Which of the 11 crystals that contain magnesium reaches a band gap of 3.4 eV, within 0.3 eV? The candidates are calculated in turn with HSE06@PBE, using GPAW. All structures were first relaxed with PBE, and the calculations were then performed on them.

The mean atomic mass is already known for each candidate and is listed below.

```
candidate             structure  mean atomic mass (u)
KMgF3          cubic perovskite                    24
MgBeTe4                  P2_1/c                    91
Ba2MgTeO6                 Fm-3m                    52
MgZn3Se4                     Cm                    67
MgSn3PbTe2Se3                Cm                   108
MgTe                zinc blende                    76
Mg3PbTe2Se2                  Pm                    87
MgZn5O6                      R3                    37
MgIn4CdO8                 F-43m                    52
Rb3NaMg4F12               Im-3m                    30
MgO                    P4_2/mnm                    20
```

In earlier results for crystals that contain magnesium, the mean atomic mass and the band gap mostly move in opposite directions: a higher mean atomic mass goes with a smaller band gap. This is used to select the next candidate. The calculation for Rb3NaMg4F12, the first candidate, yields 8.8 eV. The result exceeds the target. The next candidate therefore has a higher mean atomic mass: Mg3PbTe2Se2 (87 u), which gives 2.0 eV. A straight line through the last two results puts the target at a mean atomic mass of about 75 u. Of the remaining candidates, MgTe comes nearest (76 u), and it gives 3.1 eV. With this value the target of 3.4 eV is met within the tolerance, and this crystal is taken as the one sought.